Finding a target minimum direct gap in crystals that contain silicon

We search 11 crystals that contain silicon for one with a minimum direct gap of 2.85 eV, within 0.20 eV. Each candidate is calculated separately with r2SCAN in VASP. The table lists the mean nearest-neighbour distance of each candidate from earlier calculations.

| candidate | structure | mean nearest-neighbour distance (Å) |
|---|---|---|
| LaNbSi2O8 | I-4m2 | 1.7404 |
| BaSi2 | P4_332 | 2.7647 |
| La2SiGeO7 | Cm | 1.8109 |
| Hf2Si3C5 | P3m1 | 1.9518 |
| Si7Ge | P-43m | 2.3632 |
| HfSiGe4N8 | R3m | 1.9289 |
| Si3Ge | R3m | 2.3647 |
| HfTiSi2O8 | P3 | 1.6592 |
| Ba3Si6N2O12 | P-3 | 1.7736 |
| GaSiCN | P3m1 | 1.8537 |
| SiC | R-3m | 1.7607 |

We use a trend from earlier results for crystals that contain silicon: where the mean nearest-neighbour distance is larger, the minimum direct gap is mostly smaller.

1. The first candidate is Si3Ge. Its minimum direct gap comes out as 1.46 eV.
2. This is too low, so we pick a crystal with a smaller mean nearest-neighbour distance: Hf2Si3C5, at 1.9518 Å. It gives 1.67 eV.
3. That falls short. A smaller mean nearest-neighbour distance should help, so we take LaNbSi2O8 with 1.7404 Å. It yields 2.75 eV.

This crystal fits, and the search is done after three runs.